The task is set for C (diamond). At which thickness of a hydrogen-capped film with (110) faces does its band gap come to 2.45 eV, within 0.02 eV? Calculations with rSCAN in VASP 6.6.1 are used to answer this. A separate method, PBE, was used earlier to relax the structures. Runs are possible only at 5.1, 8.8, 12.6 and 16.4 Å.

First, 8.8 Å is tried. It gives 2.50 eV. This is too high. From one run, the direction is not known. So a second run is made at 12.6 Å. It gives 2.44 eV. The tolerance is met, so no further runs are needed.